The task is to find, among 11 crystals of space group R3, a crystal with a band gap of 1.297 eV give or take 0.200 eV. We work through the candidates one by one, using r2SCAN in the unnamed code. From earlier calculations, we already know the formation energy of each candidate. The table below lists these values.

| candidate | formation energy (eV/atom) |
|---|---|
| NaLiNbSbO6 | −2.26 |
| Cd6Se5S | −0.77 |
| Si7Sn | 0.23 |
| AlB2N3 | −1.11 |
| LiNb2HO6 | −2.37 |
| Y3AlO6 | −3.62 |
| Pd4Te5Se3 | −0.29 |
| HfTiAlCuO6 | −2.88 |
| SrAl3Ge3Pb2H3 | −0.11 |
| ScGa5N6 | −0.83 |
| PdPt3Te3Se5 | −0.25 |

Among crystals of space group R3, a higher formation energy usually goes with a smaller band gap, according to earlier results. This helps us decide which candidate to try next.

The search opens with Si7Sn, whose calculated band gap is 0.000 eV. The value lies below the target, so we turn to Cd6Se5S, whose formation energy of −0.77 eV/atom is lower. It comes out at 1.168 eV. This crystal matches the target of 1.297 eV, so the search ends after two runs.